We want to find, among 8 crystals of three elements, one with a minimum direct gap of 1.682 eV, give or take 0.070 eV. I calculate the minimum direct gap with BLYP in Quantum ESPRESSO for one candidate after the other. These values were computed on structures that had already been relaxed with PBEsol.

We already know the mean atomic mass of all the candidates. They are listed here:

<table>
<tr><th>candidate</th><th>structure</th><th>mean atomic mass (u)</th></tr>
<tr><td>Ta2Pb3O8</td><td>C2</td><td>85.5</td></tr>
<tr><td>Rb2PtTe2</td><td>Immm</td><td>124.2</td></tr>
<tr><td>ScGaN2</td><td>R-3m</td><td>35.7</td></tr>
<tr><td>ScInO3</td><td>C2/m</td><td>41.6</td></tr>
<tr><td>LiBO2</td><td>P2_1/c</td><td>12.4</td></tr>
<tr><td>Rb2PtSe2</td><td>Immm</td><td>104.8</td></tr>
<tr><td>Rb2PtS2</td><td>Immm</td><td>86.0</td></tr>
<tr><td>Ba2PCl</td><td>R-3m</td><td>85.3</td></tr>
</table>

For crystals of three elements, earlier results suggest that the mean atomic mass and the minimum direct gap mostly move in opposite directions: a higher mean atomic mass tends to mean a smaller minimum direct gap. I chose the candidates with this in mind.

I started with Rb2PtTe2, which gave 1.456 eV. The result lies below the target. The next candidate was Rb2PtS2, with a lower mean atomic mass of 86.0 u, and it gave 1.924 eV. A straight line through the last two results puts the target at a mean atomic mass of about 105.8 u. Of the candidates left, Rb2PtSe2 comes nearest, at 104.8 u, and it gave 1.675 eV. That matches the target of 1.682 eV within the tolerance, so this is the crystal I was looking for. It took three runs to find it.